The question for ZrTiSi2 (Pmm2) is at which pressure its volume per atom reaches 15.234 Å³, within 0.080 Å³. We answer it with PBE calculations in VASP. It is worth keeping in mind that the runs are limited to a fixed set of settings, namely 0, 5, 10 and 15 GPa.

The search begins at 0 GPa, where the value is 16.410 Å³.

Our current result is too high. We know from physics that pressure lowers the volume per atom. This points to 5 GPa as the next setting, and the calculation gives 15.734 Å³.

From a straight line through the two latest points, the target should lie near 8.7 GPa. The closest setting available, 10 GPa, yields 15.210 Å³.

This result is close enough to the target of 15.234 Å³, and the search stops after three runs.

All of the runs discussed so far are collected in the following table in the order they were carried out.

```
pressure (GPa)  volume per atom (Å³)
0                             16.410
5                             15.734
10                            15.210
```